For GeO2 (rutile), the aim was to find the pressure at which the mean nearest-neighbour distance reaches 1.8749 Å, to within 0.0004 Å. The calculations were made with r2SCAN+D3(BJ) in GPAW. Please keep in mind that the runs are restricted to 0, 1.5, 3 and 6 GPa.

I began at 0 GPa, which gave 1.8773 Å. With the result too high, I relied on the fact that pressure usually brings the atoms closer together. That points towards 3 GPa, which gave 1.8730 Å. The last two runs, joined by a straight line, suggest about 1.7 GPa. At 1.5 GPa, the nearest setting available, the result was 1.8752 Å. With this result the target is met within the tolerance, after three runs.